**Locating a chosen estimated Vickers hardness among crystals that contain arsenic**

Calculations with PBE, carried out in the unnamed plane-wave code for one candidate after another, are used to find which of 9 crystals that contain arsenic has an estimated Vickers hardness of 6.99 GPa within 0.10 GPa.

The table that follows lists the mean nearest-neighbour distance of each candidate, taken from earlier calculations.

| candidate | mean nearest-neighbour distance (Å) |
|---|---|
| In3Sb2As (I-4m2) | 2.79 |
| Al2Ga2AsP3 (Fmm2) | 2.39 |
| Ga4SbAs2P (P-42m) | 2.48 |
| In6SbAs2P3 (P31m) | 2.63 |
| Al3AsP2 (P3m1) | 2.41 |
| Ga2AsP (Cm) | 2.41 |
| Ga3As2P (I-4m2) | 2.44 |
| Ga7Sb3As2P2 (P1) | 2.48 |
| In3AsN2 (I-4m2) | 2.30 |

Within crystals that contain arsenic, earlier results show the estimated Vickers hardness mostly falling as the mean nearest-neighbour distance rises, so that a larger mean nearest-neighbour distance points to a lower estimated Vickers hardness. This guides the selection. Calculated first, Ga3As2P has an estimated Vickers hardness of 6.65 GPa. Below the target as it is, this result calls for a crystal with a smaller mean nearest-neighbour distance. The choice falls on Al3AsP2, with 2.41 Å, which gives 6.71 GPa. This is too low, so a crystal with a smaller mean nearest-neighbour distance comes next: Al2Ga2AsP3, with 2.39 Å. It gives 7.04 GPa. This crystal is the one sought, and the search ends after three runs.